# Progress on finding the strain along the line at right angles to a shortest lattice vector under uniaxial stress that gives TaSnS4 (single layer) the wanted work function

The question for this part of the work was at what strain along the line at right angles to a shortest lattice vector under uniaxial stress the work function of TaSnS4 (single layer) comes to 5.536 eV, within 0.006 eV. We answered it with PBEsol calculations in GPAW. Only the settings -1.5, -0.75, 0, +0.75 and +1.5 % were available for runs, and no values between them have been computed.

Our starting point was 0 %, where the calculation gave 5.510 eV. The result lay too low. To learn which way to move, we ran a second calculation at −0.75 %, giving 5.480 eV.

The last two runs, joined by a straight line, point to about +0.65 %. At +0.75 %, the nearest setting we could use, the calculation gave 5.538 eV. The result matches the target of 5.536 eV within the tolerance, and with three runs made the search was finished.

The table below lists all runs described so far, in the order in which they were made.

```
strain (%)	work function (eV)
0	5.510
-0.75	5.480
0.75	5.538
```